Using PET-OMat-S in UPET 0.3.1, the substitution energy was calculated for one candidate at a time, to find which of 10 lead-doped crystals reaches 3.8 eV, within 0.1 eV. The distance to the site's neighbours of each candidate is known from earlier calculations and listed below.

| candidate | crystal structure | defect | mean distance to neighbours (Å) |
|---|---|---|---|
| Pt2WMo | Pmm2 | Pb-doped, cell of 32 atoms | 2.885 |
| LiNbO3 | R-3 | Pb-doped, cell of 40 atoms | 2.472 |
| AlGa3In2N6 | P3m1 | Pb-doped, cell of 48 atoms | 2.179 |
| AlGa5Sb3As3 | R3 | Pb-doped, cell of 24 atoms | 2.871 |
| WMo2 | C2/m | Pb-doped, cell of 36 atoms | 2.836 |
| PdIrGe | P4/nmm | Pb-doped, cell of 24 atoms | 2.715 |
| AlInCu2O4 | P-3m1 | Pb-doped, cell of 32 atoms | 2.342 |
| TaAlCo2 | Heusler | Pb-doped, cell of 32 atoms | 2.681 |
| Al3InO6 | R3 | Pb-doped, cell of 40 atoms | 2.249 |
| Sc2GaInO6 | R3 | Pb-doped, cell of 40 atoms | 2.288 |

The choice is guided by earlier results for lead-doped crystals. In these, crystals with a larger distance to the site's neighbours mostly have a lower substitution energy. First in line is Pb-doped AlGa5Sb3As3. Its substitution energy is 1.2 eV. Since the value is too low, the next candidate should have a smaller distance to the site's neighbours. That is Pb-doped LiNbO3, at 2.472 Å, and it yields 2.9 eV. Drawing a straight line through the two most recent results gives a distance to the site's neighbours of roughly 2.261 Å. Among those left, Pb-doped Al3InO6 (2.249 Å) is nearest, and its result is 7.8 eV. Above the target, so the search turns to a larger distance to the site's neighbours. For Pb-doped AlInCu2O4, with a distance to the site's neighbours of 2.342 Å, the result is 5.3 eV. Result: none. Judging by the results so far and the search rule, the distance to the site's neighbours of the wanted crystal should be between 2.342 Å and 2.472 Å. No candidate left to try has a distance to the site's neighbours in that range. The best result, 2.9 eV, belongs to Pb-doped LiNbO3.